The strain along [100] under uniaxial stress needed for a set transverse strain of TaNbV2O8 (C2/m)

Runs with MACE-MPA-0 in MACE are to find the strain along [100] under uniaxial stress at which the transverse strain of TaNbV2O8 (C2/m) is 0.50 %, within 0.10 %. Choice of setting is restricted to -3, -1.5, +1.5 and +3 %.

First run at +1.5 %: -0.52 %. A crystal that is stretched in one direction usually shrinks across it. With the value too low, this points to -3 %, which gives 1.03 %. By a linear estimate the target lies at about -1.5 %. Next run at -1.5 %, the nearest setting: 0.53 %. This is within tolerance, and the search ends after three runs.